**Matching a target density within crystals of two elements**

One candidate at a time, PBEsol runs in Quantum ESPRESSO look for a crystal among 11 crystals of two elements with a density of 3.7 g/cm³, within 0.3 g/cm³.

Already known for all candidates is the mean atomic mass:

```
candidate,structure,mean atomic mass (u)
LiCd,R-3m,60
NbCo,CsCl type,76
Be2B,antifluorite,10
GeF2,P2_12_12_1,37
NbIn,CsCl type,104
BiO2,fluorite,80
Ge3Pb,P-6m2,106
KAg3,Cu3Au type,91
Li3La,Fm-3m,40
Ru2O3,R-3c,50
Sc2In,P6_3/mmc,68
```

Among crystals of two elements, those whose mean atomic mass is higher have mostly shown a higher density in earlier results. The search uses this as a guide. The search starts with Be2B, which gives 2.0 g/cm³. Since the result falls short of the target, the next candidate is chosen with a higher mean atomic mass. This is GeF2, with a mean atomic mass of 37 u, and its calculation yields 3.8 g/cm³. This crystal fits the target, so the search stops here.